The question addressed is which strain along [100] under uniaxial stress brings the density of HfTa2NbC4 (Cmmm) to 12.37 g/cm³, within 0.02 g/cm³. Answers are obtained from PBE calculations carried out in GPAW. Calculations are available only at the following settings: -3, -1.5, 0, +1.5 and +3 %.

The first run, at +3 %, gives 12.09 g/cm³. The result up to this point is too low. Given that stretching a crystal usually lowers its density, the setting 0 % is examined next. It gives 12.28 g/cm³. A linear estimate from the last two runs places the target near −1.4 %. The closest setting available is −1.5 %, which yields 12.38 g/cm³. With 12.38 g/cm³ at −1.5 %, the target of 12.37 g/cm³ is met. The search required three runs.